## Picking one of the crystals of space group Cm that contain phosphorus by its Young's modulus

Which of 12 crystals of space group Cm that contain phosphorus reaches a Young's modulus of 115.93 GPa, within 1.00 GPa? We compute candidates one by one using PBE in VASP 6.6.1. Earlier calculations give the formation energy for each candidate, listed in the table below.

```
candidate     formation energy (eV/atom)
Al2GaIn2P5                       −0.4145
Al2Ga2SbAs2P                     −0.3301
Ga4SbAs2P                        −0.2822
Al6Sb5P                          −0.2185
Ga5InP6                          −0.3677
AlGa3SbAs2P                      −0.3081
AlIn4SbP4                        −0.2386
Al4SbAs2P                        −0.4038
In3AsPN                          −0.0325
Al4SbAsP2                        −0.4244
Al8AsP7                          −0.6101
Al6SbAs4P                        −0.4367
```

The choice follows a trend from earlier results: in crystals of space group Cm that contain phosphorus, the formation energy and Young's modulus mostly move in opposite directions, so a higher formation energy points to a lower Young's modulus.

1. The calculation for Al6SbAs4P, our first pick, gives 96.71 GPa.
2. Below target, so a lower formation energy is next: Al8AsP7 (−0.6101 eV/atom) gives 116.48 GPa.

This crystal is the one the search looks for, so it stops here.